Which of the crystals of space group P-4m2 has the wanted maximum zone-centre phonon frequency without LO shift

We look for a crystal with a maximum zone-centre phonon frequency without LO shift of 364.7 cm⁻¹ within 20.0 cm⁻¹ among 16 crystals of space group P-4m2. Each candidate gets its own PET-OMAD-S calculation in UPET 0.3.1.

For each candidate, the mean atomic mass is already known:

| candidate | mean atomic mass (u) |
|---|---|
| In6SbAs2P3 | 87.79 |
| Zn4Se3S | 66.31 |
| ZnPbS2 | 84.17 |
| Ga6BiSb5 | 103.01 |
| Ga3InAs4 | 77.96 |
| Rb2Ge2Br3Cl3 | 66.23 |
| LaNbO4 | 49.30 |
| Li3MgGa4 | 40.50 |
| Pb2TeS | 143.51 |
| TaAl2W5 | 144.26 |
| Cd3HgS4 | 83.26 |
| Ga3InTl2P6 | 76.55 |
| Ga3InP4 | 55.99 |
| Ga3InSb4 | 101.38 |
| Ni2NF | 37.60 |
| TiAl2W5 | 127.63 |

For crystals of space group P-4m2, earlier results link a higher mean atomic mass mostly to a lower maximum zone-centre phonon frequency without LO shift. We pick candidates with this in mind.

First we compute In6SbAs2P3 and find a maximum zone-centre phonon frequency without LO shift of 309.2 cm⁻¹. That is too low, so we take a crystal with a lower mean atomic mass: Ga3InTl2P6, with 76.55 u. It gives 341.4 cm⁻¹. Fitting a straight line to the last two results places the target at a mean atomic mass of about 68.42 u. Zn4Se3S, at 66.31 u, is the closest of those left, and its result is 294.6 cm⁻¹. With Zn4Se3S, the value moves the wrong way, which shows that the mean atomic mass is not the only factor. We keep searching. Since the value is too low, we choose LaNbO4, with a lower mean atomic mass of 49.30 u, and obtain 608.8 cm⁻¹. A straight line through the last two results places the target at a mean atomic mass of about 62.51 u. Among the remaining candidates, Rb2Ge2Br3Cl3 comes nearest, with 66.23 u, and gives 199.3 cm⁻¹. A linear estimate from the last two results suggests a mean atomic mass of roughly 59.39 u. The closest remaining candidate is Ga3InP4 (55.99 u), which yields 359.0 cm⁻¹. With this the target 364.7 cm⁻¹ is reached, and this crystal is our answer. The search uses six runs.